**Matching a set volume per atom within crystals of space group I4/mmm**

This section looks for a crystal among 10 crystals of space group I4/mmm whose volume per atom is 23.068 Å³, within 0.700 Å³. Candidates are calculated one after another with PET-OMat-S in UPET. For each candidate, the table gives the mean atomic mass, which is known beforehand.

| candidate | mean atomic mass (u) |
|---|---|
| Sn | 118.7 |
| Nb4VN5 | 49.3 |
| GdNi2Si2 | 66.2 |
| NbAl5Pt2 | 77.2 |
| TmNi2B2C | 53.3 |
| Ta2Cu3 | 110.5 |
| MgHg2 | 141.8 |
| Zr4HfTi2WN8 | 58.4 |
| Sn2Pb2TeSe3 | 127.0 |
| MnFe6Co | 56.1 |

Among crystals of space group I4/mmm, a higher mean atomic mass has mostly gone with a larger volume per atom in earlier results, and the search uses this as a guide.

The search begins with GdNi2Si2, which gives 15.190 Å³. The result falls short of the target. Moving to a higher mean atomic mass, the next candidate is Ta2Cu3 (110.5 u), which gives 14.413 Å³. This does not fit the rule of thumb: the result for Ta2Cu3 is further from the target, showing that mean atomic mass alone does not settle it. The search continues. With the result too low, MgHg2 follows, having a higher mean atomic mass of 141.8 u. It gives 22.880 Å³. This crystal is the one that was looked for, found after three runs.